Question: at what biaxial strain in the (0001) plane is the volume per atom of Nb4Se3S5 (P3m1) equal to 20.78 Å³, within 0.05 Å³? Method: rev-vdW-DF2 calculations with CP2K. Keep in mind that runs can be done at 0, +1, +2 and +3 % and nowhere in between.

A first run at +3 % gives 21.39 Å³.

Because stretching a crystal usually gives it more volume, a value that is too high points to +1 %. That run gives 20.78 Å³.

The result is within the tolerance, so no more runs are needed. The search took two runs.